# Zr3Ti5N4 (Amm2): setting the density by means of share of Zr replaced by Hf

Calculations with PET-OMat-S in UPET are carried out at several settings of share of Zr replaced by Hf in order to determine where the density of Zr3Ti5N4 (Amm2) reaches 8.5 g/cm³, within 0.1 g/cm³. Calculations are available only at the following settings: 0, 33.3, 66.7 and 100 %.

A first calculation is carried out at 66.7 %. It gives 7.5 g/cm³. The result lies below the target. To establish which way the value moves, a further run is made at 0 %. It yields 5.7 g/cm³. Since the previous step led away from the target, the setting is moved to the other side, to 100 %, where the result is 8.4 g/cm³. The result matches the target within the tolerance, and the workflow stops after three runs.